The question is this. Which of 12 crystals that contain aluminium has a formation energy of -0.6659 eV/atom, within 0.1000 eV/atom? The formation energy is calculated for one candidate at a time, with r2SCAN in the unnamed plane-wave code.

Each candidate's mean nearest-neighbour distance is available from earlier calculations. These values appear in the table that follows.

\begin{tabular}{lrr}
\hline
candidate & structure & mean nearest-neighbour distance (Å) \\
\hline
Al2In2AsP3 & Amm2 & 2.44 \\
Al5Ag & Pmmm & 2.83 \\
Al7As5P2 & R3m & 2.42 \\
ScAlIn2O6 & P-6m2 & 2.00 \\
LaYAl2O6 & P4/mmm & 2.02 \\
Al5Pd & I4/mcm & 2.60 \\
Ti3Al5Co4 & Pm & 2.53 \\
Al2Mo & I4/mmm & 2.68 \\
KAlGe & P4/nmm & 2.86 \\
TiAl4Mo & Amm2 & 2.67 \\
HfTa3Al2C2 & P3m1 & 2.36 \\
LiAl & Fd-3m & 2.75 \\
\hline
\end{tabular}

We draw on earlier results for crystals that contain aluminium. In these, a larger mean nearest-neighbour distance usually comes with a higher formation energy. The search is guided accordingly. The first candidate is Al2In2AsP3. Its formation energy comes out as -0.5302 eV/atom. This is too high. The next candidate should have a smaller mean nearest-neighbour distance. We take Al7As5P2, with a mean nearest-neighbour distance of 2.42 Å. It gives -0.6601 eV/atom. With this result the target is met. The search ends here.